Task: determine the strain along [11-20] under uniaxial stress for which the minimum direct gap of AlN (wurtzite) equals 4.534 eV to within 0.010 eV, using LDA calculations in SIESTA 5.4.2. Only -1, 0, +1 and +2 % may be used as settings for the runs.

Run 1 at 0 %: 4.611 eV. This is too high, and one run does not show which way to go, so a second run is made at −1 %. It gives 4.689 eV. A linear estimate from the last two runs puts the target near +1.0 %. We take the closest setting, +1 %, and obtain 4.531 eV. That lies within the tolerance, and the search is complete after three runs.